# Finding the biaxial strain in the (0001) plane at which Li8VO6 (R-3) reaches a target volume per atom

Exercise: at which biaxial strain in the (0001) plane does the volume per atom of Li8VO6 (R-3) reach 8.130 Å³, within 0.010 Å³? Calculations with PBEsol in VASP 6.6.1 answer this. The available settings are limited to 0, +0.75, +1.5 and +2.25 %.

At 0 %, the first run gives 8.052 Å³. So far the result is too low, and stretching a crystal usually gives it more volume. This points to +1.5 %, which gives 8.214 Å³.

The last two runs, joined by a straight line, meet the target at about +0.72 %. At +0.75 %, the nearest setting, the result is 8.133 Å³. The result meets the target 8.130 Å³ within the tolerance, so no further run is needed.